Target: a minimum direct gap of 3.104 eV ± 0.001 eV for BaHfTi2O7 (Imma). Setting varied: pressure. Method: r2SCAN+rVV10, run in the unnamed plane-wave code. The accessible settings are limited to 0, 4, 8, 12 and 16 GPa.

Starting at 0 GPa, the result is 3.005 eV.

The value from the first run, taken at an end of the range, is too low. This leaves the settings on one side only, and 4 GPa comes next, giving 3.044 eV.

The last two runs give a linear estimate of about 10.2 GPa. At 12 GPa, the nearest available setting, the result is 3.102 eV.

The last step went the right way but not far enough. The next run, at 16 GPa, gives 3.104 eV.

This matches the target of 3.104 eV within the tolerance, so the search ends after four runs.